# Debye temperature across crystals of space group Pmm2 that contain sulfur: looking for a match

Using Stillinger-Weber in LAMMPS 22 Jul 2025, I compute the Debye temperature of one candidate after another among 12 crystals of space group Pmm2 that contain sulfur until one is at 209.3 K to within 6.0 K.

Known beforehand for all candidates: the mean atomic mass, as follows.

| candidate | mean atomic mass (u) |
|---|---|
| Hg4Te2SeS | 146.07 |
| Zn3CdTeSe2S | 78.27 |
| Hg8Te6SeS | 155.08 |
| Zn4TeSeS2 | 66.53 |
| Zn4TeSe2S | 72.39 |
| Zn3HgTe3S | 101.45 |
| Cd4Te3S | 108.06 |
| Cd4TeSeS2 | 90.04 |
| Zn4Te3S | 84.55 |
| Hg4TeSeS2 | 134.13 |
| Cd2Hg2SeS3 | 100.14 |
| Zn2Hg2SeS3 | 88.39 |

For crystals of space group Pmm2 that contain sulfur, earlier results suggest that when the mean atomic mass is higher, the Debye temperature is mostly lower. That guides my next pick.

The first candidate is Zn3CdTeSe2S, and its Debye temperature comes out as 291.6 K. Too high. I moved to Hg4TeSeS2, whose mean atomic mass is higher (134.13 u), and got 170.0 K. By a straight line through the last two points, the target lies at a mean atomic mass of about 116.08 u. Of the candidates left, Cd4Te3S is closest with 108.06 u. It gives 210.6 K. Good enough: this crystal meets the target, and it took three runs.